### Candidate selection for a required effective electron mass among crystals of four elements

This memo sets out a search among 9 crystals of four elements for an effective electron mass of 0.509 mₑ within 0.070 mₑ, calculating one candidate at a time with PBE in the unnamed code. Values of minimum direct gap from earlier calculations are available for all candidates and are given here.

```json
[
  {"candidate": "Sc3GaIn2N6", "structure": "R3", "minimum direct gap (eV)": 1.6},
  {"candidate": "CsAlBrF2", "structure": "Imm2", "minimum direct gap (eV)": 3.0},
  {"candidate": "KLaHf2O6", "structure": "Fm-3m", "minimum direct gap (eV)": 2.6},
  {"candidate": "Al3InSb2P2", "structure": "Cm", "minimum direct gap (eV)": 0.9},
  {"candidate": "LuYAl2O6", "structure": "Imm2", "minimum direct gap (eV)": 4.5},
  {"candidate": "Sr3CaNb2O9", "structure": "P-3m1", "minimum direct gap (eV)": 3.0},
  {"candidate": "ScAlAg2O4", "structure": "P-3m1", "minimum direct gap (eV)": 2.2},
  {"candidate": "LuSc2AlO6", "structure": "R3", "minimum direct gap (eV)": 4.5},
  {"candidate": "Ba2SrHf3O9", "structure": "P4/mmm", "minimum direct gap (eV)": 3.8}
]
```

In crystals of four elements, earlier calculations show the effective electron mass tending to be larger when the minimum direct gap is larger. Candidates are chosen with this in mind.

We began with LuSc2AlO6, which gives 2.033 mₑ. Being too high, this points towards a smaller minimum direct gap. The candidate CsAlBrF2, with a minimum direct gap of 3.0 eV, gives 1.522 mₑ. Since the value is too high, the search moves to a smaller minimum direct gap and takes ScAlAg2O4 (2.2 eV), which yields 0.470 mₑ. That matches the target of 0.509 mₑ, so this is the crystal being looked for.